# Finding among crystals of space group Cm a crystal with a given band gap

To find which of 14 crystals of space group Cm reaches a band gap of 0.696 eV within 0.050 eV, the candidates are calculated in turn with LDA in FLEUR. Before these calculations, the structures had been relaxed with a different method, PBEsol.

The search is guided by the mean atomic mass, which is known for each candidate and listed here.

```
candidate,mean atomic mass (u)
Hg6Te5Se,160.04
Al3NiAg3,66.18
Co2NiRu,69.41
Al4SbAs3,56.81
AgSnSb3,118.37
MgZn3O4,35.56
Y2ScGaN4,43.56
Al2GaInSb4,90.69
Cd6Te5Se,115.95
YAl2GaN4,33.58
Hg3PbTe4,164.92
CoCu5Pt,81.68
CoNi2Cu3,61.16
Ga2InP3,57.86
```

Among crystals of space group Cm, a higher mean atomic mass has mostly gone with a smaller band gap in earlier results. This trend guides the choice of candidates.

The first calculation is for AgSnSb3. Its band gap comes out as 0.000 eV. The result is below the target. The search therefore moves to a crystal with a lower mean atomic mass, Al3NiAg3 (66.18 u), which gives 0.000 eV. The last result falls short of the target, so MgZn3O4 is calculated next, with a lower mean atomic mass of 35.56 u. It gives 1.282 eV. By a straight line through the two latest results, the target lies near a mean atomic mass of 49.56 u. So next is Y2ScGaN4, at 43.56 u: 0.661 eV. That meets the target of 0.696 eV within the tolerance, and the search stops after four runs.